At which share of Se replaced by S does the band gap of Bi3SbSe6 (single layer) come to 0.791 eV, within 0.006 eV? Calculations with PBEsol in GPAW answer this. Runs are possible at 0, 8.3, 41.7 and 100 % only.

The first run, at 41.7 %, gives 0.696 eV. The result lies below the target. A second run at 8.3 % shows the direction and gives 0.672 eV. Reversing direction, the search tries 100 %, which yields 0.792 eV. The value falls within the tolerance of the target, which ends the search.